# Effect of biaxial strain in the (001) plane on the maximum zone-centre vibration frequency of Ta2O5 (Pmmn)

The biaxial strain in the (001) plane at which Ta2O5 (Pmmn) attains a maximum zone-centre vibration frequency of 1001.53 cm⁻¹, within 8.00 cm⁻¹, is sought through calculations with r2SCAN in the unnamed code. The computed data cover only the settings 0, +1.5, +3 and +4.5 %.

Run one, at +1.5 %, gives 949.96 cm⁻¹. This is too low, and the direction is not yet known, so a second run is made at 0 %, giving 1005.29 cm⁻¹. The result matches the target of 1001.53 cm⁻¹ within the tolerance, so the search ends after two runs.